# Worked example: the biaxial strain in the (001) plane at which Al9CuAgIr (P4mm) reaches a given density

Here the biaxial strain in the (001) plane is varied until the density of Al9CuAgIr (P4mm) lies within 0.01 g/cm³ of 5.41 g/cm³. Every run uses PBEsol and the program GPAW. Runs are available at 0, +0.75, +1.5 and +2.25 % only, so the answer must be sought among these settings.

A first calculation at 0 % yields 5.54 g/cm³. As the current value is too high and stretching a crystal usually lowers its density, the search moves to +1.5 %. This gives 5.45 g/cm³. The straight line through the last pair of points crosses the target at about +2.17 %, so the next run is at +2.25 %, the nearest setting. It yields 5.40 g/cm³. This is within the tolerance, so the search stops here.

Collecting the runs together in the order in which they were made gives the following table.

```
strain (%)  density (g/cm³)
0                      5.54
1.5                    5.45
2.25                   5.40
```